### Screening crystals that contain antimony for a specified density

The question in this section is which of 9 crystals that contain antimony has a density of 4.19 g/cm³, to within 0.20 g/cm³. The density was calculated one candidate at a time with LDA in VASP. The mean atomic mass was already available for all the candidates and is listed below.

| candidate | structure | mean atomic mass (u) |
|---|---|---|
| AuSb2 | fluorite | 147 |
| Ge2Sb2Te5 | Cm | 114 |
| Hg3Sb | Cu3Au type | 181 |
| Al4Sb2AsN | R3m | 55 |
| AlIn5Sb5As | Cm | 107 |
| MnAuSb | P4/nmm | 125 |
| ScPdSb | half-Heusler | 91 |
| ZnSiSb2 | I-42d | 84 |
| In4SbAs2P | R3m | 95 |

For crystals that contain antimony, earlier results suggest that a higher mean atomic mass usually goes with a higher density. This trend helped to decide which candidate to try next.

For the first candidate, Ge2Sb2Te5, the density is 6.46 g/cm³.

As this is too high, a crystal with a lower mean atomic mass was needed, and ZnSiSb2, at 84 u, gives 5.27 g/cm³.

A linear estimate based on the last two results suggests a mean atomic mass of about 57 u. Of the remaining crystals, Al4Sb2AsN (55 u) lies nearest to this, and its result is 4.15 g/cm³.

This is within the tolerance, so this crystal is the one that was being looked for.